**Pressure as a means of setting the lattice parameter c of ZrTiSi2 (Pmn2_1)**

The aim here is to find the pressure for which ZrTiSi2 (Pmn2_1) has a lattice parameter c of 5.13 Å, within 0.01 Å, using PET-OMat-S calculations in UPET 0.3.1. Runs are limited to 0, 2.5, 5 and 7.5 GPa, and no intermediate settings are available.

Starting at 0 GPa, we obtain 5.18 Å.
Physically, pressure usually shortens the lattice parameters. As the value so far is too high, the next run was made with 2.5 GPa, which yields 5.15 Å.
A straight line through the last two runs reaches the target at about 4.2 GPa. The nearest available setting is 5 GPa, which gives 5.13 Å.
This agrees with the target of 5.13 Å within the tolerance, and the search ends after three runs.